The search concerns 11 crystals that contain silicon, of which one with a mean nearest-neighbour distance of 2.585 Å (within 0.009 Å) is wanted. Each mean nearest-neighbour distance is calculated separately with PET-OMat-S in UPET. Known values of the mean atomic mass are given for all candidates in the following table.

| candidate | structure | mean atomic mass (u) |
|---|---|---|
| Hf2CoPd3Si4 | P-4m2 | 84.8 |
| TiNbSiGe | Pmmn | 60.4 |
| WMoSi3Ge | Cm | 72.8 |
| ZrTa3Si4 | Pmmm | 93.3 |
| La2Pt2SiGe | Pmm2 | 128.1 |
| HfTiSi2 | Pmm2 | 70.6 |
| CeFeSi | P4/nmm | 74.7 |
| LiRu3Si2 | P6/mmm | 61.1 |
| TiSi3O8 | Cmmm | 21.7 |
| Pd4SiGe3 | P2_1/m | 84.0 |
| Si5Pb | C2/m | 57.9 |

Earlier results for crystals that contain silicon show that a higher mean atomic mass mostly goes with a larger mean nearest-neighbour distance. This is used to guide the choice. For WMoSi3Ge, taken first, the mean nearest-neighbour distance is found to be 2.615 Å. The result exceeds the target, and a candidate with a lower mean atomic mass is therefore chosen, namely HfTiSi2 (70.6 u). It yields 2.584 Å. The target is met by this crystal, so no further candidates are examined.